The aim is to find the biaxial strain in the (001) plane at which the in-plane stress of Si5GeSnC5 (Cm) reaches -3.7 GPa, within 0.4 GPa. Calculations with PET-MAD-S 1.6 in UPET 0.3.1 are used. The available settings are limited to -2, -1, +1 and +2 %.

We start at +1 % and obtain 1.7 GPa. As the value is too high and more stretching needs more tensile stress, the next run uses -2 %. The result is -3.8 GPa. The target of -3.7 GPa is reached at -2 %, with -3.8 GPa, after two runs. Exactly -3.7 GPa corresponds, by interpolation, to about -1.95 %.